Among 12 crystals of two elements, we seek one whose band gap equals 1.050 eV within 0.200 eV, evaluating the candidates one after another with PW91 in GPAW 26.7.0. All structures had previously been relaxed with r2SCAN, a different method from the one used for the properties. For each candidate, the mean atomic mass is already available, as shown in the following table.

```
candidate,structure,mean atomic mass (u)
Mg3P2,Pn-3m,27
TiCl2,fluorite,40
W3Mo5,P2/m,129
WSe3,P6/mmm,105
NbAs,I4_1md,84
TiO2,rutile,27
Ta2S5,Cmmm,75
YAg,Cmcm,98
CaCl2,rutile,37
SiC,zinc blende,20
CaCl2,fluorite,37
TiF2,fluorite,29
```

Among crystals of two elements, a higher mean atomic mass has mostly gone with a smaller band gap in earlier results, which helped direct the search.

For the first candidate, Ta2S5, the calculation gives 0.000 eV. This is too low, so a crystal with a lower mean atomic mass comes next: TiCl2, whose mean atomic mass is 40 u. It gives 0.963 eV. That places it within the tolerance, and the search concludes after two runs.